## The c-axis product of resistivity and mean free path of PdTe2 (CdI2 type) as a function of pressure, and where it hits the target

We look for the pressure that brings the c-axis product of resistivity and mean free path of PdTe2 (CdI2 type) to 12.606 ×10⁻¹⁶ Ω m², within 0.060 ×10⁻¹⁶ Ω m², calculating each setting with PBEsol in the unnamed plane-wave code. Only the settings 0, 1, 2 and 3 GPa are available, so the search is limited to these values.

We start at 0 GPa and get 13.545 ×10⁻¹⁶ Ω m². The value from the first run, made at the extreme setting, is too high. With only one direction left, we take 1 GPa next. The result is 13.100 ×10⁻¹⁶ Ω m². A straight line through the last two runs reaches the target at about 2.1 GPa. The nearest available setting is 2 GPa, which gives 12.605 ×10⁻¹⁶ Ω m². That result is close enough to the target of 12.606 ×10⁻¹⁶ Ω m², and we stop after three runs.

The runs described above are summarized below in the order they were performed.

```json
[
  {"pressure (GPa)": 0, "c-axis product of resistivity and mean free path (×10⁻¹⁶ Ω m²)": 13.545},
  {"pressure (GPa)": 1, "c-axis product of resistivity and mean free path (×10⁻¹⁶ Ω m²)": 13.100},
  {"pressure (GPa)": 2, "c-axis product of resistivity and mean free path (×10⁻¹⁶ Ω m²)": 12.605}
]
```